## Working out the biaxial strain in the (001) plane needed for a given strain normal to the plane in CaSn3Se2S2 (P4/mmm)

We used CP2K with LDA to work out which biaxial strain in the (001) plane gave CaSn3Se2S2 (P4/mmm) a strain normal to the plane of −0.213 %, allowing 0.050 % either way. Only the settings -2, -1, +1 and +2 % are admissible for the calculations.

At −2 %, the starting point, the calculation gave 0.467 %. At this point the value was too high. We knew that a crystal that is stretched in a plane usually gets thinner across it, so we moved to −1 %, which gave 0.232 %. We drew a straight line through the last two points, which hit the target near +0.9 %. We ran at +1 %, the closest setting we had, and got −0.231 %. So we had hit the target within the tolerance and stopped.